We search 13 crystals that contain strontium for a longitudinal speed of sound of 7.12 km/s, within 0.20 km/s, calculating one candidate at a time with rev-vdW-DF2 in CP2K. The mean nearest-neighbour distance of each candidate, known from earlier calculations, is listed below.

```
candidate,structure,mean nearest-neighbour distance (Å)
SrZrO3,cubic perovskite,2.26
SrZrN2,R-3m,2.38
SrO,rock salt,2.60
SrTe,rock salt,3.34
CsSrBr2Cl,Pm,3.10
SrCaAsCl,Pmmm,2.92
Rb2Sr2I3Cl3,Pmmm,3.18
SrSnO3,cubic perovskite,2.23
SrGeO3,cubic perovskite,2.09
SrTaO3,cubic perovskite,2.18
SrHfN2,R-3m,2.35
SrHfO3,cubic perovskite,2.22
CsSr4,R-3m,4.28
```

Earlier results for crystals that contain strontium show that those with a larger mean nearest-neighbour distance mostly have a lower longitudinal speed of sound. This trend guides the choice of candidates.

The search begins with SrTaO3. Its longitudinal speed of sound is 6.21 km/s.

This lies below the target. With its smaller mean nearest-neighbour distance of 2.09 Å, SrGeO3 is calculated next and gives 7.18 km/s.

This crystal satisfies the tolerance and is the one looked for, and the search concludes after two runs.